The density of H2C5S2N2 (P2_1/c) should reach 2.091 g/cm³, within 0.030 g/cm³. The pressure needed for this is found from r2SCAN+D3(BJ) calculations in the unnamed plane-wave code. Calculations are available only at the following settings: 0, 2, 4 and 6 GPa.

At 0 GPa, the first run yields 1.814 g/cm³. It is known that pressure raises the density. As the value is too low, the search moves to 4 GPa and obtains 2.145 g/cm³. The target lies between the results at 0 GPa and 4 GPa, so the next run is at 2 GPa. It gives 2.018 g/cm³. The target of 2.091 g/cm³ falls between the results for 2 GPa and 4 GPa, which are neighbours among the available settings. Neither result is within the tolerance, so the search ends without a match. The nearest value, 2.145 g/cm³, comes from 4 GPa, and linear interpolation places the target at about 3.1 GPa.